This search looked for a Debye temperature of 552.96 K, within 20.00 K, among 13 crystals of space group R3. The Debye temperature was computed candidate by candidate with r2SCAN in the unnamed plane-wave code.

For reference, the candidates' volumes per atom from earlier calculations were as follows.

| candidate | volume per atom (Å³) |
|---|---|
| Zn6Se5S | 22.20 |
| Cd6Se5S | 28.25 |
| Hg6Se5S | 28.95 |
| Gd3GaO6 | 13.53 |
| ScGa3O6 | 10.14 |
| Y2AlGaO6 | 10.56 |
| Sc2AlN3 | 12.40 |
| Sc3InO6 | 11.95 |
| Ir4SiGe3 | 14.22 |
| MgZnSi2O6 | 8.87 |
| MgHf2ZnO6 | 11.50 |
| Mg2SiSnO6 | 9.95 |
| ScAl2GaO6 | 9.54 |

Earlier results for crystals of space group R3 showed that those with a larger volume per atom mostly had a lower Debye temperature. This trend guided the choice of candidates.

The first candidate was MgZnSi2O6, with a calculated Debye temperature of 789.78 K.

Too high. A larger volume per atom was sought, and Ir4SiGe3, at 14.22 Å³, gave 291.35 K.

A straight line through the two latest results set the target near a volume per atom of 11.41 Å³, so MgHf2ZnO6, at 11.50 Å³, was calculated next. It gave 428.65 K.

The last two results, joined by a straight line, pointed to a volume per atom of about 9.04 Å³. Among the remaining crystals, ScAl2GaO6 was closest at 9.54 Å³, giving 771.31 K.

A straight line through the last two results put the target at a volume per atom of about 10.79 Å³. Of the remaining candidates, Y2AlGaO6 came nearest (10.56 Å³) and gave 587.17 K.

Search outcome: no match after five runs. Expected volume per atom of the wanted crystal, from the data and the search rule: 10.56 Å³ to 11.50 Å³. Untried candidates in that range: none. Closest result: Y2AlGaO6, 587.17 K.